At which thickness of a film with (10-10) faces does BN (wurtzite) reach a mean nearest-neighbour distance of 1.519 Å, within 0.003 Å? Runs with PET-OMAD-S in UPET 0.3.1 answer this. We can compute at 6.6, 8.8, 11 and 13.2 Å, and at no setting in between.

Starting at 11 Å: 1.509 Å. Below target. One run does not show which way to go, so 6.6 Å is tried next: 1.417 Å. The result moved away from the target, so 13.2 Å, on the other side, is next: 1.517 Å. This is within tolerance of the target, so the search ends.